Searching copper-doped crystals for a target substitution energy

We seek, among 13 copper-doped crystals, a crystal whose substitution energy equals 1.334 eV to within 0.070 eV, calculating the substitution energy of each candidate in turn with UPET using PET-OMat-S.

The table below lists the distance to the site's neighbours of each candidate, taken from earlier calculations.

| candidate | crystal structure | defect | mean distance to neighbours (Å) |
|---|---|---|---|
| MnGaNi | P6_3/mmc | Cu-doped, cell of 36 atoms | 2.690 |
| MgZnSe2 | P3m1 | Cu-doped, cell of 36 atoms | 2.471 |
| Mg4Pd3 | R-3 | Cu-doped, cell of 28 atoms | 2.979 |
| CdSe | wurtzite | Cu-doped, cell of 36 atoms | 2.466 |
| LiGa2Ni | Heusler | Cu-doped, cell of 32 atoms | 2.608 |
| IrRu5 | R32 | Cu-doped, cell of 24 atoms | 2.691 |
| FeNiB | Amm2 | Cu-doped, cell of 24 atoms | 2.494 |
| Mg2Zn5O7 | R3m | Cu-doped, cell of 42 atoms | 2.013 |
| ZnSiO3 | R32 | Cu-doped, cell of 40 atoms | 1.967 |
| Mg2ZnCdO4 | P4/mmm | Cu-doped, cell of 32 atoms | 2.269 |
| ZnO | rock salt | Cu-doped, cell of 32 atoms | 2.169 |
| ZnAl4Ni | I422 | Cu-doped, cell of 24 atoms | 2.617 |
| ZnCdHgS3 | P3m1 | Cu-doped, +2% biaxial strain in the (0001) plane, cell of 24 atoms | 2.414 |

Since earlier results for copper-doped crystals show that those with a larger distance to the site's neighbours mostly have a lower substitution energy, the distance to the site's neighbours of each candidate offered a guide to where its substitution energy would lie.

The first calculation, for Cu-doped IrRu5, returns 1.260 eV.

The value lies below the target, which points to a candidate whose distance to the site's neighbours is smaller. For Cu-doped MnGaNi, with 2.690 Å, the result is 0.334 eV.

Contrary to the guiding rule, the result for Cu-doped MnGaNi lies further from the target, so factors other than the distance to the site's neighbours also play a part. Because the last value is too low, Cu-doped ZnCdHgS3 is chosen next for its smaller distance to the site's neighbours of 2.414 Å, yielding 1.614 eV.

A straight line through the last two points indicates a distance to the site's neighbours of about 2.474 Å, and Cu-doped MgZnSe2, whose distance to the site's neighbours of 2.471 Å is the nearest among the rest, returns 1.288 eV.

This value matches the target of 1.334 eV within the tolerance, so this crystal is the one sought.